To find the biaxial strain in the (001) plane at which Cd2SeS (P-4m2) had a volume per atom of 27.89 Å³, within 0.02 Å³, a series of PBE calculations was run in GPAW. Runs could be performed only at -0.75, 0, +0.75 and +1.5 %.

At 0 %, the first run gave 27.67 Å³. Because stretching a crystal usually gives it more volume, and the value obtained so far was too low, the appropriate next setting was +0.75 %. It gave 27.79 Å³. Drawing a straight line through the last two results placed the target near +1.38 %. The closest setting available was +1.5 %, and it gave 27.90 Å³. Since this fell within the tolerance, the search stopped after three runs.

For reference, the runs were gathered in the following table in chronological order.

```
strain (%)  volume per atom (Å³)
0                          27.67
0.75                       27.79
1.5                        27.90
```